Screening of crystals that contain calcium for a target minimum direct gap

From 11 crystals that contain calcium, a crystal with a minimum direct gap of 1.61 eV, within 0.30 eV, was sought. Each candidate was calculated individually with PBE+D3 in CP2K. Before the properties were calculated, each structure had been relaxed at the PBE level. The search was guided by the known mean atomic mass of each candidate, given in the table below.

| candidate | structure | mean atomic mass (u) |
|---|---|---|
| Ca2SnTeO6 | C2/m | 42.2 |
| BaCa2F6 | Immm | 36.8 |
| SrCaSn2O6 | I-42m | 46.1 |
| Ca2NF | R-3m | 28.3 |
| CaZn2As2 | P-3m1 | 64.1 |
| CaCd2As2 | P-3m1 | 82.9 |
| CaLiAlF6 | P-31c | 20.9 |
| Ca3PbF8 | Cmmm | 40.0 |
| Cs2CaZnBr6 | Fm-3m | 85.1 |
| CaLiInF6 | P-31c | 30.6 |
| CaH2 | Pnma | 14.0 |

For crystals that contain calcium, previous results indicated that a higher mean atomic mass was mostly accompanied by a smaller minimum direct gap. This trend was used to choose the next candidate.

The initial candidate, CaCd2As2, gave a minimum direct gap of 0.18 eV. As the last result was too low, the search moved to a lower mean atomic mass and took CaZn2As2 (64.1 u), giving 0.41 eV. Since the value fell short of the target, the next candidate had a lower mean atomic mass. This was SrCaSn2O6 (46.1 u), which gave 1.72 eV. This crystal was therefore the one sought, and the search ended.